The task was to find a crystal with a mean nearest-neighbour distance of 1.998 Å, within 0.010 Å, among 13 crystals of space group P-6 that contain nitrogen. Calculations used MACE-MPA-0 in MACE, one crystal after another. For each candidate, the mean atomic mass was known in advance. The table gives it.

```
candidate  mean atomic mass (u)
Zr3Si3N8                   33.6
Hf3Ta2WN6                  97.1
TaVN2                      65.0
Si3Pb3N8                   58.4
NbRuN2                     55.5
HfMoCN                     75.1
HfWN2                      97.6
Ti3Si3N8                   24.3
TiTaWN3                    75.8
ZrTaN2                     75.0
Ti3CrW2N6                  53.9
TaWMoN3                    83.8
BaSrH3NO6                  28.2
```

Among crystals of space group P-6 that contain nitrogen, a higher mean atomic mass had mostly gone with a larger mean nearest-neighbour distance in earlier results. We used this to choose.

The search began with Zr3Si3N8, which gave 1.843 Å. That was too low. So a crystal with a higher mean atomic mass came next: Ti3CrW2N6, with 53.9 u. It gave 1.991 Å. The crystal matched the target. We stopped here.